Using PBE in VASP, we look for the share of P replaced by Sb that brings the lattice parameter a of Al3As2P (Imm2) to 6.9173 Å, within 0.0100 Å. You may choose only among 0, 25, 50, 75 and 100 %, since no other settings can be run.

At 75 %, the first run gives a value of 7.1403 Å. The result lies too high. One point alone does not show the trend, so we add a run at 50 %, which yields 7.0633 Å. A linear estimate from the last two runs puts the target near 3 %. The nearest setting we can use is 0 %. It gives 6.9211 Å. That is close enough to 6.9173 Å, and no further runs are needed.